### Selecting a crystal by its ionisation energy from among films that contain arsenic

Calculations with PBEsol in VASP 6.6.1 are used to identify which of 12 films that contain arsenic has an ionisation energy of 5.53 eV, to within 0.03 eV. They are done one candidate at a time. The band gap of each candidate is known from earlier calculations and is listed in the following table.

```
candidate          crystal structure                   film  band gap (eV)
Ga4InAs2P3(11-20)                R3m                  7.9 Å          1.073
Ga5InAs6(10-10)                 P31m                  6.1 Å          0.879
SbAs(11-20)                      R3m                  6.1 Å          0.216
GaIn4As4P(010)                  Imm2                  8.4 Å          0.762
AlGaIn3As5(010)                   Cm                  6.3 Å          0.332
NaMgAs(101)                   P4/nmm                 11.2 Å          0.494
Al2BAs3(11-20)                  P3m1                  9.5 Å          0.515
In5As3P2(11-20)                  R3m                  4.2 Å          1.585
InAs(10-10)                 wurtzite                  7.4 Å          0.807
AlBAs2(11-20)                    R3m                  5.5 Å          0.391
Al2InSbAs2(100)                 Imm2                  4.2 Å          1.426
Al2AsP(110)                        –  8 Å, P at the surface          1.127
```

The choice is guided by earlier results for films that contain arsenic, which show that those with a larger band gap mostly have a higher ionisation energy. Starting with Al2BAs3(11-20), the ionisation energy is found to be 5.01 eV. Too low. We move to a larger band gap and take Al2AsP(110), whose band gap is 1.127 eV. The result is 5.54 eV. This crystal is therefore the one that was sought, and the search ends here.